Search over biaxial strain in the (001) plane for a target density of GeSnO4 (P2_1/c)

The target was a density of 6.584 g/cm³, within 0.009 g/cm³, for GeSnO4 (P2_1/c), to be reached by choosing the biaxial strain in the (001) plane. The calculations were done with rigid-ion Morse in LAMMPS. Runs were possible only at -1, -0.5, 0, +0.5 and +1 %.

The starting point was 0 %, where the value came out as 6.655 g/cm³. At this point the result was too high. It is known that stretching a crystal usually lowers its density, so the search moved to +1 %. This gave 6.567 g/cm³.

The target was enclosed by the results at 0 % and +1 %, and +0.5 %, lying between them, came next. The value there was 6.611 g/cm³. The search closed with no setting inside the tolerance. The results for +0.5 % and +1 %, two neighbouring settings, lay on either side of 6.584 g/cm³. Of these, +1 % was closer, giving 6.567 g/cm³. A linear estimate put the target at roughly +0.81 %.

The table below lists all runs described above, in the order in which they were made.

```
strain (%),density (g/cm³)
0,6.655
1,6.567
0.5,6.611
```